I wanted to find out which of 12 crystals that contain tin had an effective hole mass of 1.5 mₑ, within 0.1 mₑ. The candidates were calculated one at a time with revPBE in SIESTA 5.4.2.

The table below lists the band gap of each candidate, taken from earlier calculations.

```json
[
  {"candidate": "Ge2Sn2Te3Se", "structure": "Cm", "band gap (eV)": 0.5},
  {"candidate": "Zr2GeSnO8", "structure": "I-42m", "band gap (eV)": 1.9},
  {"candidate": "Si3SnS8", "structure": "C2", "band gap (eV)": 2.1},
  {"candidate": "Ba2ZrSnO6", "structure": "P4/mmm", "band gap (eV)": 1.4},
  {"candidate": "SnSiO3", "structure": "cubic perovskite", "band gap (eV)": 0.5},
  {"candidate": "Al2Ga2SnO8", "structure": "C2/m", "band gap (eV)": 2.2},
  {"candidate": "Si3SnO8", "structure": "R3m", "band gap (eV)": 2.7},
  {"candidate": "Ca2ZrSnO6", "structure": "P4/mmm", "band gap (eV)": 2.0},
  {"candidate": "CdSnSeS", "structure": "Pmm2", "band gap (eV)": 0.6},
  {"candidate": "BaAg2SnS4", "structure": "I222", "band gap (eV)": 0.6},
  {"candidate": "Sr2HfSnN4", "structure": "C2/m", "band gap (eV)": 0.9},
  {"candidate": "Ti2SnPbO6", "structure": "P4/mmm", "band gap (eV)": 1.3}
]
```

Among crystals that contain tin, a larger band gap had mostly come with a larger effective hole mass in earlier results, so this trend was followed when picking candidates.

The search began with Zr2GeSnO8. Its effective hole mass came out as 2.2 mₑ. Since the result was above the target, I moved to a smaller band gap and took Ti2SnPbO6 (1.3 eV). This gave 0.4 mₑ. The value was too low. The next candidate therefore had a larger band gap: Ba2ZrSnO6, with 1.4 eV, which gave 1.5 mₑ. Since this was close enough to 1.5 mₑ, this crystal was the one looked for and the search ended after three runs.